Calculations with PBEsol in VASP 6.6.1 are used to find the biaxial strain in the (001) plane at which the density of LiC (Immm) equals 1.316 g/cm³ within 0.005 g/cm³. Runs are restricted to 0, +1.5, +3 and +4.5 %, and the search is confined to these settings.

A first run at 0 % yields 1.381 g/cm³.

It is known that stretching a crystal usually lowers its density. Because the current value is too high, the next run used +3 % and obtained 1.314 g/cm³. Since the result is within the tolerance, the search ends.